**Tuning the density of YCu (CsCl type) by pressure**

The aim is to find the pressure that brings the density of YCu (CsCl type) to 6.610 g/cm³, within 0.020 g/cm³. Each run is a PBEsol calculation in GPAW. For reference, the available settings are 0, 1, 2, 3 and 4 GPa, and no others.

The first run, at 3 GPa, gives 6.532 g/cm³. A value that is too low calls for a change of setting, and pressure raises the density. The next choice is 4 GPa, with a result of 6.603 g/cm³. This lies within the tolerance, so the search ends after two runs.